The volume per atom of Nb4Pd3P8 (P-4m2) was calculated with SevenNet at the SevenNet-0 level for several values of the pressure, until a value of 14.82 Å³ was reached within 0.05 Å³. The available settings are restricted to 0, 3, 6, 9 and 12 GPa.

At 0 GPa, a value of 15.56 Å³ was obtained. The value obtained so far was too high. Since pressure lowers the volume per atom, the search moved to 6 GPa, which gave 15.06 Å³.

A linear estimate from the previous two runs suggests 8.9 GPa. Accordingly, 9 GPa was chosen as the nearest available setting, yielding 14.85 Å³. The deviation from the target of 14.82 Å³ is smaller than the tolerance, and the search was stopped at this point.